Search for a specified formation energy in crystals of space group P4/m that contain carbon

This section identifies which of 12 crystals of space group P4/m that contain carbon reaches a formation energy of -0.329 eV/atom to within 0.010 eV/atom. Each candidate is calculated in turn with PBEsol in VASP. The following table lists the volume per atom of the candidates, taken from earlier calculations.

| candidate | volume per atom (Å³) |
|---|---|
| LaNdB4C4 | 11.0 |
| CaTaB4C4 | 9.0 |
| LaScB4C4 | 10.3 |
| SrScB4C4 | 10.2 |
| LaLuB4C4 | 10.5 |
| CaMnB4C4 | 9.7 |
| CaTiB4C4 | 9.1 |
| SrHfB4C4 | 9.8 |
| CaZrB4C4 | 9.4 |
| SrZrB4C4 | 10.0 |
| SrTiB4C4 | 9.7 |
| CaHfB4C4 | 9.3 |

Among crystals of space group P4/m that contain carbon, a larger volume per atom mostly goes with a lower formation energy, according to earlier results. The search uses this trend.

LaNdB4C4 is calculated first and gives a formation energy of -0.475 eV/atom.

Since the result falls short of the target, the next candidate has a smaller volume per atom. This is LaLuB4C4 (10.5 Å³), which gives -0.427 eV/atom.

From the last two results, a linear estimate suggests a volume per atom of about 9.5 Å³. Among the remaining crystals, CaZrB4C4 (9.4 Å³) is closest, and its value is -0.367 eV/atom.

This is below the target, so a crystal with a smaller volume per atom is next: CaHfB4C4, with 9.3 Å³. It gives -0.330 eV/atom.

This crystal meets the target, and no further candidates are examined.